Biaxial strain in the (001) plane as a handle on the volume per atom of WSiGe (I4mm)

The task is to find the biaxial strain in the (001) plane that brings the volume per atom of WSiGe (I4mm) to 14.667 Å³, within 0.020 Å³, using PBE in GPAW. Here the choice is fixed in advance: a run is possible at 0, +0.5, +1 and +1.5 % and at no other setting.

The first run, at 0 %, gives 14.556 Å³. So far the result is too low. We know that stretching a crystal usually gives it more volume. That points us to +0.5 %, which comes out at 14.671 Å³. Here the result is inside the tolerance, and the search is done after two runs. To get exactly 14.667 Å³, interpolation between the runs suggests about +0.483 %.